**ScInN2 (R3m): matching a target elastic constant C11 by adjusting the biaxial strain in the (0001) plane**

For ScInN2 (R3m), we look for the biaxial strain in the (0001) plane at which the elastic constant C11 comes to 223.1 GPa within 1.0 GPa. All runs use PBEsol and are done in Quantum ESPRESSO. Runs can be done at -1.6, -0.8, 0, +0.8 and +1.6 %, but not at any setting in between or beyond.

Our starting point is 0 %, which gives 229.9 GPa. The value is above the target, but one run alone cannot tell us which way to move. A second run at -0.8 % gives 236.1 GPa. A straight line through the last two runs reaches the target at about +0.88 %. The nearest available setting is +0.8 %, which gives 223.4 GPa. This result is close enough, so no further runs are needed.